A search was made for the share of Ta replaced by Zr that brought the shear modulus of TaC (rock salt) to 173 GPa, within 3 GPa, using calculations with PBEsol in GPAW. The calculations were restricted to 25, 50, 75 and 100 %, and no other settings were available.

The initial setting was 50 %, for which 210 GPa was obtained. Being too high, the result called for a second run, since one run alone did not indicate the direction. At 25 %, the value was 227 GPa. Since the previous step moved away from the target, the setting was changed to 100 %, on the opposite side. The result was 173 GPa. This value satisfied the tolerance set for the target, and the search finished after three runs in total.